The share of Te replaced by S at which the mean nearest-neighbour distance of ZnTe (wurtzite) equals 2.3798 Å, to within 0.0100 Å, is found by calculations in VASP 6.6.1 with PBEsol. The calculations are restricted to the settings 0, 16.7, 66.7, 83.3 and 100 %.

Starting at 100 % gives 2.3200 Å. The first run, made at the end of the available range, gave too low a value. This leaves the settings on one side only. Of these, 83.3 % is next, and it yields 2.3443 Å. From the last two runs, a straight line puts the target near 59 %. Taking the closest setting, 66.7 %, gives 2.3778 Å. The tolerance is met, so no further run is needed.